### Finding a crystal with the right ionisation energy among films with (11-20) faces

Our question: among 9 films with (11-20) faces, which one has an ionisation energy of 6.04 eV, to within 0.06 eV? Each candidate is calculated separately with RPBE in Quantum ESPRESSO. The geometry of each crystal comes from an earlier relaxation with PBEsol, a separate method.

The table below lists the band gap of each candidate, taken from earlier calculations.

<table>
<tr><th>candidate</th><th>crystal structure</th><th>film</th><th>band gap (eV)</th></tr>
<tr><td>GeTe(11-20)</td><td>–</td><td>10 Å, Ge at the surface</td><td>0.532</td></tr>
<tr><td>Zn4CdS5(11-20)</td><td>R3m</td><td>7.7 Å</td><td>2.511</td></tr>
<tr><td>MgZnO2(11-20)</td><td>R3m</td><td>9.7 Å</td><td>2.054</td></tr>
<tr><td>AlGaPN(11-20)</td><td>P3m1</td><td>3.5 Å</td><td>2.480</td></tr>
<tr><td>Al2O3(11-20)</td><td>R-3</td><td>7.2 Å</td><td>3.666</td></tr>
<tr><td>AlGaAsN(11-20)</td><td>P3m1</td><td>7.0 Å</td><td>0.997</td></tr>
<tr><td>AlSb(11-20)</td><td>wurtzite</td><td>8.7 Å</td><td>1.301</td></tr>
<tr><td>Ge3Pb2Te5(11-20)</td><td>–</td><td>10 Å, Pb at the surface</td><td>0.217</td></tr>
<tr><td>InAlSb2(11-20)</td><td>P3m1</td><td>11.2 Å</td><td>0.887</td></tr>
</table>

A useful pattern from earlier results: among films with (11-20) faces, a larger band gap mostly comes with a higher ionisation energy. We will use this as a guide. We start with InAlSb2(11-20). The calculation gives 4.68 eV. The result is below the target. Following the rule of thumb, we move to a larger band gap and choose AlGaPN(11-20) (2.480 eV), which gives 5.48 eV. A linear estimate from the last two results suggests a band gap of about 3.595 eV. Among the crystals still left, Al2O3(11-20) is nearest, at 3.666 eV. Its result is 7.10 eV. From a linear estimate through the last two points, the target lay near a band gap of 2.890 eV. The nearest candidate left was Zn4CdS5(11-20), with 2.511 eV. Its result was 6.06 eV. This crystal matches the target closely enough, and the search is complete.